The question is which biaxial strain in the (11-20) plane gives Y2ScInN4 (R3m) a mean nearest-neighbour distance of 2.357 Å, within 0.003 Å. It was answered by calculations with PET-MAD-S 1.6+D3(BJ) in UPET 0.3.1. Bear in mind that we can only look at -2.4, -1.2, 0, +1.2 and +2.4 %, since those are the settings for which runs can be done here.

Starting from 0 %, the first result is 2.342 Å. The value so far is too low. Since stretching a crystal usually moves its atoms apart, the next setting to try is +1.2 %, which gives 2.349 Å.

A straight line through the last two runs reaches the target at about +2.6 %. The nearest available setting is +2.4 %, which gives 2.356 Å. That meets the target within the tolerance, which ends the search after three runs.